The question is which of 15 crystals that contain indium has a band gap of 1.40 eV to within 0.10 eV. The band gap is obtained candidate by candidate from LDA calculations in GPAW. Before these calculations, the structures were relaxed with PBEsol, which is not the method used for the values themselves.

The table below gives the mean atomic mass of each candidate, which is already known.

| candidate | mean atomic mass (u) |
|---|---|
| GaIn2N3 (Cm) | 57 |
| AlGa2InS6 (Cm) | 47 |
| ScInSi2O7 (C2) | 30 |
| In3Sb2As (P3m1) | 110 |
| Ga2InBiSb2 (P3m1) | 118 |
| NaInS2 (R-3m) | 50 |
| GaIn3AsP3 (Pmm2) | 73 |
| InSb2P3 (P-6m2) | 75 |
| Sc2In (P6_3/mmc) | 68 |
| AlGaIn2Te4 (I222) | 105 |
| ScInN2 (R3m) | 47 |
| In2SbAs (Pmm2) | 107 |
| InSe (NiAs type) | 97 |
| NbInSiGeO8 (I-4m2) | 36 |
| Al3Ga2InP6 (Pm) | 43 |

To decide which candidate to try, we rely on earlier results for crystals that contain indium, in which those with a higher mean atomic mass mostly have a smaller band gap.

The first candidate is InSb2P3, whose band gap comes out at 0.00 eV. The value is too low. A lower mean atomic mass should help, so we take Al3Ga2InP6, whose mean atomic mass is 43 u, and obtain 1.39 eV. This is the crystal we were looking for, so the search ends here after two runs.